Finding which of the 8 crystals that contain sulfur has a band gap of 1.03 eV, within 0.10 eV, meant calculating the candidates one after the other, which I did with PBE+D3 in GPAW. For the structures, I took the ones previously relaxed with PBE. I started from the known mean atomic mass of each candidate, listed in the table below.

```
candidate     structure  mean atomic mass (u)
BaSeS                Cc                    83
Cs2Zn3SN2        P6/mmm                    65
Hg4TeSeS2          P3m1                   134
In2Cu2TeSe2S         C2                    84
Zn2SeS           Pmc2_1                    60
Li2CuTeS3I           Cm                    54
CsLuS2O8           C2/m                    42
MgS            wurtzite                    28
```

The choice was guided by earlier results for crystals that contain sulfur, where those with a higher mean atomic mass mostly have a smaller band gap.

1. For CsLuS2O8, the first one I calculated, the result was 5.62 eV.
2. That is too high, so next I took a crystal with a higher mean atomic mass: In2Cu2TeSe2S, whose mean atomic mass is 84 u. It gave 0.00 eV.
3. The last two results, joined by a straight line, point to a mean atomic mass of about 76 u. Among the remaining crystals BaSeS is closest, with 83 u, and it gave 1.07 eV.

That matches 1.03 eV, so this crystal is the one the search was after.